We want to find the pressure at which TaVO5 (I4mm) has a lattice parameter c of 8.9048 Å, allowing 0.0100 Å either way. Each run is a calculation with PBEsol in GPAW. Runs are available at 0, 2, 4 and 6 GPa and at no other settings.

To begin, we try 0 GPa. The result is 9.1709 Å. Our current value is too high. Because pressure usually shortens the lattice parameters, the next run uses 4 GPa, and the result is 8.9936 Å. The straight line through our last two points crosses the target near 6.0 GPa. Running at 6 GPa, the closest setting, gives 8.9009 Å. We are now close enough to the target of 8.9048 Å, and the search is complete after three runs.